Finding the biaxial strain in the (001) plane that gives a target strain normal to the plane for Al3Ga2As5 (I-4m2)

Calculations with revPBE+D3(BJ) in CP2K were used to find the biaxial strain in the (001) plane at which the strain normal to the plane of Al3Ga2As5 (I-4m2) is -1.253 %, within 0.200 %. Only -1.6, -0.8, +0.8 and +1.6 % can be run, and nothing in between.

A first run at -1.6 % yields 1.555 %. Current result: too high. A crystal that is stretched in a plane usually gets thinner across it, so the correction points one way, and +0.8 % is the next run. It gives -0.796 %. A straight-line estimate through the last two runs gives about +1.27 %. Running the nearest setting, +1.6 %, yields -1.608 %. Neither +0.8 % nor +1.6 % gets within the tolerance, although the two are neighbours and their results enclose -1.253 %. Closest: +1.6 % (-1.608 %). If the value varied linearly between them, the target would be reached at about +1.25 %.

All runs described above, in the order they were made:

```
strain (%)  normal strain (%)
-1.6                    1.555
0.8                    -0.796
1.6                    -1.608
```